Search over 12 crystals of three elements for a Young's modulus of 127 GPa within 9 GPa. Method: PBEsol in CP2K, one candidate per run. Mean nearest-neighbour distance for each candidate, from earlier calculations:

| candidate | mean nearest-neighbour distance (Å) |
|---|---|
| Al3InO6 (R-3) | 1.897 |
| CaPbCl4 (R-3m) | 2.904 |
| BaTaO3 (cubic perovskite) | 2.201 |
| ScAlAs2 (P4/mmm) | 2.678 |
| Y4PS3 (Pm-3m) | 2.749 |
| HfCdN2 (P3m1) | 2.166 |
| Ti3SnS8 (P-4) | 2.283 |
| LuPdSb (half-Heusler) | 2.802 |
| RuBiO3 (R3c) | 2.115 |
| Pb4SeS3 (Pmmm) | 3.002 |
| PdSnBr6 (R-3) | 2.562 |
| TaAlB4 (Pmmm) | 1.956 |

Guide: for crystals of three elements, earlier results show a lower Young's modulus mostly where the mean nearest-neighbour distance is larger.

The first candidate is BaTaO3, with a Young's modulus of 264 GPa. Too high, hence Y4PS3, with mean nearest-neighbour distance 2.749 Å, which is larger. It gives 151 GPa. A straight line through the last two results puts the target at a mean nearest-neighbour distance of about 2.865 Å. Nearest among those left is CaPbCl4 (2.904 Å), which gives 35 GPa. The last two results, joined by a straight line, point to a mean nearest-neighbour distance near 2.781 Å. LuPdSb, at 2.802 Å, comes nearest and gives 129 GPa. This matches 127 GPa within the tolerance, so this crystal is the one looked for.